**Target minimum optical phonon frequency for NbMo (Cmmm): search over the biaxial strain in the (100) plane**

The minimum optical phonon frequency of NbMo (Cmmm) is to be brought to 198.3 cm⁻¹, within 0.8 cm⁻¹, by choice of the biaxial strain in the (100) plane. Runs at several settings are calculated with PBEsol in VASP 6.6.1. Runs can be performed at the following settings only: -1.5, 0, +1.5 and +3 %.

First, 0 % is tried. This gives 196.2 cm⁻¹. This is too low, and with one run it is not yet known which way to go. A second run is made at −1.5 %, giving 198.8 cm⁻¹. Since the tolerance is satisfied, the search stops at this point, after two runs.